Among 12 crystals that contain iridium, we seek one whose density of states near the Fermi level equals 0.689 states/eV per atom within 0.020 states/eV per atom, evaluating the candidates one after another with PBE in CP2K. The crystal structures used here had been relaxed beforehand with a different method, PBEsol. For each candidate, the mean atomic mass is already available, as shown in the following table.

```
candidate           mean atomic mass (u)
Ni2PtIrSi2Ge2 (Pm)                    88
Al4Pt3Ir (R3)                        111
IrSi (Pnma)                          110
IrRu (R-3m)                          147
IrWO4 (Cmmm)                          73
V3Ir (Pm-3n)                          86
TiAlCoIr (P4mm)                       82
Al4NiIr2Ru (R-3m)                     82
NiAgIr2 (P3m1)                       138
Pd3Ir3Si2Ge (P-6)                    114
SrScIr4 (F-43m)                      150
AlNiCuIr (P4mm)                       85
```

For crystals that contain iridium, earlier results indicate that the density of states near the Fermi level is mostly higher where the mean atomic mass is higher, and the search made use of this.

Starting with SrScIr4, the calculated density of states near the Fermi level is 0.883 states/eV per atom.

Since the result lies above the target, we turn to a crystal with a lower mean atomic mass, namely NiAgIr2 (138 u), which yields 1.393 states/eV per atom.

The result for NiAgIr2 moved away from the target, against the rule of thumb, so the mean atomic mass is not all that counts. The search continues. To bring the result down, we choose a crystal with a lower mean atomic mass, TiAlCoIr at 82 u, which gives 0.505 states/eV per atom.

A linear estimate from the last two results places the target near a mean atomic mass of 94 u, so we take Ni2PtIrSi2Ge2, the closest remaining candidate at 88 u, which yields 0.263 states/eV per atom.

With Ni2PtIrSi2Ge2, the result moves away from the target despite the rule of thumb, so the mean atomic mass is not the only factor. The search goes on. To raise the result, we choose a crystal with a higher mean atomic mass, Pd3Ir3Si2Ge at 114 u, which gives 0.687 states/eV per atom.

That places it within the tolerance, and the search concludes after five runs.